## Pb5Se4S (Immm): finding the strain along [001] under uniaxial stress that gives a chosen density

We seek the strain along [001] under uniaxial stress at which the density of Pb5Se4S (Immm) comes to 7.724 g/cm³, within 0.004 g/cm³. Each run is a calculation with PET-OMat-S in UPET 0.3.1. Runs are possible at 0, +1.2, +2.4 and +3.6 % and at no other setting.

A first calculation at 0 % gives 7.808 g/cm³.
The current value is too high. Since stretching a crystal usually lowers its density, the setting should move accordingly. The next run uses +1.2 %. Its value is 7.776 g/cm³.
The last two runs define a straight line. It meets the target at roughly +3.1 %, so the next run is at +3.6 %. The value is 7.722 g/cm³.
The tolerance is satisfied. The search therefore ends.